Using GPAW with r2SCAN, the formation energy is calculated for candidates from 8 crystals that contain niobium, one at a time, until one reaches -0.331 eV/atom within 0.050 eV/atom.

Earlier calculations give the following values of mean nearest-neighbour distance for the candidates.

```
candidate	structure	mean nearest-neighbour distance (Å)
Ti3NbSi8	Amm2	2.4946
Nb6AlIn	Pm-3	2.6256
HfNb2N3	P2/m	2.1999
TiNb2CoCu6	P4mm	2.4989
TiNbW2O8	Pmmm	1.9790
TaNbP2	Pmm2	2.5390
HfTa4NbSi12	I222	2.5774
NbS	NiAs type	2.5721
```

In earlier work on crystals that contain niobium, those with a larger mean nearest-neighbour distance were mostly found to have a higher formation energy. Candidates are picked with this in mind.

First to be calculated is TaNbP2, with a formation energy of -1.071 eV/atom. With the value below the target, a candidate with a larger mean nearest-neighbour distance is needed, and HfTa4NbSi12 (2.5774 Å) gives -0.470 eV/atom. The result lies below the target. The next choice, Nb6AlIn, has a larger mean nearest-neighbour distance of 2.6256 Å and gives -0.145 eV/atom. On the basis of the search rule and the values obtained, the required mean nearest-neighbour distance lies between 2.5774 Å and 2.6256 Å. None of the candidates not yet calculated has a mean nearest-neighbour distance in this interval, and the search therefore stops here. The nearest value obtained was -0.470 eV/atom, for HfTa4NbSi12.